# Adjusting biaxial strain in the (0001) plane to reach a set density for MgZn2SeS2 (P3m1)

Calculations with LAK in VASP 6.6.1 are used to find the biaxial strain in the (0001) plane at which the density of MgZn2SeS2 (P3m1) equals 3.802 g/cm³ to within 0.020 g/cm³. The available settings are limited to -3, -1.5, 0, +1.5 and +3 %, and no runs are possible in between.

Starting at +3 %, the result is 3.558 g/cm³.
Status: the value is too low. It is known that stretching a crystal usually lowers its density. Setting +1.5 % lies on the side this indicates, and its result is 3.634 g/cm³.
Fitting a straight line to the last two results puts the target near -1.8 %. A run at -1.5 %, the nearest available setting, yields 3.789 g/cm³.
That meets the target of 3.802 g/cm³ within the set tolerance, so no further runs are needed.